**The effective hole mass of crystals of three elements: finding a suitable crystal**

Among 12 crystals of three elements, we seek one whose effective hole mass is 0.42 mₑ, to within 0.07 mₑ. Each candidate is calculated in turn with LAK, using VASP. The crystal structures used here had previously been relaxed with PBE. The band gap of each candidate is known from earlier calculations and is listed in the following table.

| candidate | structure | band gap (eV) |
|---|---|---|
| Sc3AlN4 | R-3m | 0.87 |
| Ga7As2P5 | R3m | 1.88 |
| Rb2Pd3S4 | Fddd | 1.60 |
| TiSiO4 | C2 | 4.16 |
| AlGa5N6 | Cm | 2.89 |
| Al2Ga3Sb5 | I-4m2 | 0.85 |
| AlInO3 | R-3c | 2.85 |
| Si5SnC6 | P3m1 | 1.51 |
| Sc2AlN3 | Immm | 1.17 |
| YAlO3 | R-3c | 5.80 |
| Zr3Si3N8 | R3 | 3.02 |
| Al3As2P | Imm2 | 2.19 |

Among crystals of three elements, a larger band gap has mostly gone together with a larger effective hole mass in earlier results. We use this tendency to choose among the candidates.

1. The first candidate is Zr3Si3N8. Its effective hole mass comes out as 2.01 mₑ.
2. As the result is too high, we proceed to Sc2AlN3, whose band gap of 1.17 eV is smaller. The calculation gives 0.43 mₑ.

This meets the requirement, and the search is complete after two runs.